The task is to find the biaxial strain in its plane at which Bi5SbS9 (single layer) has a mean nearest-neighbour distance of 2.7366 Å. A result within 0.0007 Å counts. We use PBEsol in VASP. The answer must come from the settings we can actually run. Those are 0, +1, +2 and +3 %, and only those.

We start at 0 %. The result is 2.7236 Å. So far the value is too low. Since stretching a crystal usually moves its atoms apart, the search moves to +2 %. That run gives 2.7336 Å.

A linear estimate from the last two runs puts the target near +2.6 %. We take the closest setting we have, +3 %. The result is 2.7368 Å. The result lies within the tolerance. The search is over after three runs.